## Finding the volume per atom at which PbSe (rock salt) reaches a given band gap

The target is a band gap of 0.52 eV for PbSe (rock salt), within 0.01 eV, and the setting to find is the volume per atom. The runs used BLYP+D3(BJ) in the unnamed plane-wave code. The available settings for runs are 28.007, 28.591, 28.713, 28.873, 29.173, 29.756 and 30.34 Å³, and no others.

I started at 28.873 Å³, which gives 0.43 eV. Too low. One point does not tell which way to move, so the next run is at 29.173 Å³ and gives 0.46 eV. From a straight line through the last two points, the target falls at about 29.77 Å³. At 29.756 Å³, the nearest setting, the result is 0.52 eV. At 29.756 Å³ the result, 0.52 eV, meets the target of 0.52 eV. That took three runs.